Here we search for the pressure that gives PbSb2O6 (P-31m) a density of 7.268 g/cm³, to within 0.030 g/cm³. The calculations are done with PBEsol, using GPAW 26.7.0. It helps to know from the start that runs are possible only at 0, 2.5, 5 and 7.5 GPa and at no setting in between.

The search starts at 0 GPa, where the result is 6.915 g/cm³. Let us use what we know from physics. The current value is too low, and pressure raises the density. That points us toward 2.5 GPa, and the calculation gives 7.098 g/cm³. A linear estimate from the last two runs puts the target at about 4.8 GPa. The nearest setting we can use is 5 GPa, which gives 7.267 g/cm³. This is close enough to the target of 7.268 g/cm³, so the search ends after three runs.